Task: find the pressure that gave Na4Br3Cl (Pm-3m) a change in volume per atom of -5.71 %, to within 0.30 %. The calculations were done with PBEsol in VASP. Calculations were limited to the settings 0.5, 1, 1.5 and 2 GPa.

We began at 0.5 GPa and obtained -2.07 %. With the first run at the end of the available range and its result too high, every remaining candidate lay on one side. We took 1 GPa next and obtained -3.91 %. From the last two runs, a linear estimate put the target at about 1.49 GPa. The nearest setting we could use was 1.5 GPa. It gave -5.57 %. This was within the tolerance of the target, and the search ended after three runs.